Problem: find the biaxial strain in the (001) plane for which the calculated band gap of MgO (rock salt) lies within 0.02 eV of 4.30 eV. Method: PBEsol, in SIESTA. Only the following settings are available for runs: -1.6, -0.8, 0, +0.8 and +1.6 %.

We begin at +1.6 % and obtain 4.18 eV. An initial calculation at the limit of the range gave a value below the target. Only settings in one direction are therefore left, and 0 % follows with 4.42 eV. Drawing a straight line through the last two results, we expect the target near +0.80 %. We run at +0.8 %, the closest setting available, and obtain 4.30 eV. The value falls within the tolerance, so no further runs are needed. In all, the search took three runs.

The runs discussed so far are summarised below, in the sequence in which they were performed.

\begin{tabular}{lr}
\hline
strain (\%) & band gap (eV) \\
\hline
1.6 & 4.18 \\
0 & 4.42 \\
0.8 & 4.30 \\
\hline
\end{tabular}